# On the biaxial strain in the (100) plane required for a given density of WO3 (P4/nmm)

This section seeks the biaxial strain in the (100) plane that brings the density of WO3 (P4/nmm) to 6.711 g/cm³ within 0.007 g/cm³, using a series of MACE-MPA-0 calculations in MACE 0.3.16. The set of settings at which calculations were possible is limited to -1.5, -1, -0.5 and 0 %.

Calculated at 0 %, the value is 6.654 g/cm³. The value obtained so far is too low. Since stretching a crystal usually lowers its density, the next run uses -0.5 %, which gives 6.692 g/cm³. The direction was correct but the step too small. A further run at -1 % yields 6.729 g/cm³. The search ends without a suitable setting. Although 6.711 g/cm³ lies between the results for -1 % and -0.5 %, which are adjacent among the available settings, both fall outside the tolerance. Of these, -1 % comes closest, giving 6.729 g/cm³, and a straight line between the two results would reach the target near -0.76 %.